# Adjustment of strain along the line at right angles to a shortest lattice vector under uniaxial stress to reach a set mean nearest-neighbour distance for NbWTe4 (single layer)

Calculations with PBE in SIESTA were used to find at which strain along the line at right angles to a shortest lattice vector under uniaxial stress the mean nearest-neighbour distance of NbWTe4 (single layer) came to 2.7824 Å, within 0.0005 Å. The runs were restricted to the following settings: 0, +0.75, +1.5 and +3 %.

The first run, at +3 %, gave 2.7874 Å. The value so far was too high. Since stretching a crystal usually moves its atoms apart, the next run used +1.5 %, which gave 2.7827 Å. The result lay within the tolerance around the target of 2.7824 Å, so no further run was made.